Among 13 nitrogen-doped crystals, we search for one with a maximum gap near the Fermi level of 0.74 eV within 0.10 eV. Candidates are computed one by one using PBEsol in Quantum ESPRESSO. For each candidate, the change in volume per atom from earlier calculations is shown below.

| candidate | crystal structure | defect | change in volume (%) |
|---|---|---|---|
| IClO | R-3 | N-doped, cell of 36 atoms | −0.266 |
| AlInCu2O4 | P2/m | N-doped, cell of 32 atoms | 0.266 |
| CrBO3 | R-3c | N-doped, cell of 40 atoms | −0.320 |
| SiB3 | Imma | N-doped, cell of 32 atoms | −1.064 |
| SrLaAlO4 | I4mm | N-doped, cell of 35 atoms | 0.617 |
| NaAlH2CO5 | Imma | N-doped, cell of 40 atoms | 0.696 |
| ScZnGaO4 | R3m | N-doped, cell of 28 atoms | 0.482 |
| BeSiCO | Pmm2 | N-doped, cell of 32 atoms | −0.654 |
| ZrHfTi2O8 | Pm | N-doped, cell of 24 atoms | 1.073 |
| MgCO3 | R-3c | N-doped, cell of 30 atoms | 0.911 |
| SiC | wurtzite | N-doped, cell of 36 atoms | −0.397 |
| AlInO3 | P6_3/mmc | N-doped, cell of 30 atoms | 0.571 |
| GaInO3 | R32 | N-doped, cell of 40 atoms | 0.427 |

Among nitrogen-doped crystals, a larger change in volume per atom has mostly gone with a larger maximum gap near the Fermi level in earlier results. The choice of candidates follows this trend.

The calculation for N-doped SiC comes first and returns 2.24 eV.

A smaller change in volume per atom is needed, and N-doped SiB3 (−1.064 %) is calculated next, returning 0.83 eV.

Since this agrees with the target of 0.74 eV, the search ends with this crystal.